Out of 12 crystals of space group Cm, the aim was to find one with a band gap of 2.5 eV, allowing 0.1 eV. Candidates were calculated one after another with PBE in Quantum ESPRESSO 7.5. The structures used here had first been relaxed with a different method, PBEsol. The mean atomic mass of each candidate was already known and was listed in the table below.

| candidate | mean atomic mass (u) |
|---|---|
| Si5Ge3 | 44.79 |
| AlIn3AsP3 | 67.41 |
| Sc4AlGaIn2N8 | 38.64 |
| Ni8Si5Ge3 | 51.74 |
| Ga2In4Sb3P3 | 88.08 |
| Y2Sc2InN5 | 45.26 |
| KNO2 | 21.28 |
| Pt8Si5Ge3 | 119.93 |
| CoNiPt6Si8 | 94.55 |
| Ga2InN3 | 49.38 |
| SrTaPbBiO6 | 78.07 |
| AlGa2In3N6 | 49.58 |

The choice was guided by earlier results for crystals of space group Cm: among them, a higher mean atomic mass mostly came with a smaller band gap.

The first candidate was Ga2In4Sb3P3, whose band gap came out as 0.0 eV.

The last value fell short of the target, so KNO2, with its lower mean atomic mass of 21.28 u, was calculated next, giving 2.5 eV.

With the value inside the tolerance around the target of 2.5 eV, this crystal was the answer, found after two runs.